Which of 12 crystals that contain indium has a band gap of 0.76 eV, within 0.10 eV? To find out, we calculate the band gap with PBE in VASP, one candidate at a time. The atomic positions and cell shapes come from an earlier relaxation with LDA. The table below gives the mean atomic mass, which is known for all candidates:

```
candidate     structure  mean atomic mass (u)
GaInNi4           P-6m2                 69.89
ZrHfIn             Ima2                128.18
GaInSb2             R3m                107.02
VInO4              Cmcm                 38.29
AlInO3              R3c                 37.96
Sc2AlGaIn2N6         C2                 41.69
In2O3              R-3c                 55.53
Al2GaInO6            R3                 33.45
Al4GaInN6          P3m1                 31.38
ScAlInN3           C2/m                 38.13
LiInO            P4/mmm                 45.92
InNi4Sb           P-6m2                 78.56
```

Among crystals that contain indium, a higher mean atomic mass has mostly gone together with a smaller band gap in earlier results. That helps decide which candidate to try.

Sc2AlGaIn2N6 goes first, and its band gap comes out at 2.28 eV. That is too high, so the next pick has a higher mean atomic mass: InNi4Sb, at 78.56 u. It gives 0.00 eV. The last two results, joined by a straight line, reach the target at a mean atomic mass of about 66.27 u. Among the remaining crystals, GaInNi4 is nearest with 69.89 u, giving 0.00 eV. Since the value falls short, we look for a lower mean atomic mass and choose In2O3, with 55.53 u. Its result is 1.45 eV. The trail ends here without a match. The pattern in the data points to a mean atomic mass somewhere between 55.53 u and 69.89 u, but no candidate that is still untested lies in that range. Of the crystals we did try, In2O3 came nearest, with 1.45 eV.